# The strain along [0001] under uniaxial stress at which CuAuSn2 (P-3m1) reaches a chosen maximum zone-centre phonon frequency without LO shift

Using PBEsol in the unnamed code, we calculate the maximum zone-centre phonon frequency without LO shift of CuAuSn2 (P-3m1) at several values of the strain along [0001] under uniaxial stress until it reaches 223.95 cm⁻¹, within 2.00 cm⁻¹. Calculations are available only at -3.6, -2.4, -1.2 and 0 %, so the answer has to be chosen from among these settings.

At 0 %, the first run gives a value of 210.29 cm⁻¹.

We started at one end of the available settings, and the value there is too low. Only the settings on the opposite side can help, so the next run uses -2.4 % and yields 239.01 cm⁻¹.

Drawing a straight line through the last two results, we expect the target near -1.1 %. We therefore run at -1.2 %, the closest available setting, and obtain 224.28 cm⁻¹.

With this result inside the tolerance, the search is finished.